Runs with LAK in VASP were made to find the strain along [010] under uniaxial stress at which Al2Ru (Fddd) had a transverse strain of −0.24 %, within 0.02 %. Only the settings -1.5, -0.75, +0.75 and +1.5 % were available for the runs.

Starting at +0.75 %, the calculated value was −0.12 %.

At this point the result was too high. It is known that a crystal that is stretched in one direction usually shrinks across it. The search therefore moved to +1.5 %, which gave −0.24 %. The result lay close enough to the target of −0.24 %, so the search stopped here.